I am searching for the strain along [010] under uniaxial stress that brings the volume per atom of Al2GaInSb3As (Pm) to 29.36 Å³, within 0.03 Å³. Each run is a MACE-MPA-0 calculation in MACE 0.3.16. My runs have to be done at one of -2, -1, 0, +1 and +2 %.

First setting tried: 0 %. Result: 29.63 Å³. Result is too high. From physics, stretching a crystal usually gives it more volume. Next I ran −2 %, and it gave 29.35 Å³.

Close enough to 29.36 Å³. Search done. Interpolated between the runs, the setting for exactly 29.36 Å³ is about −1.93 %.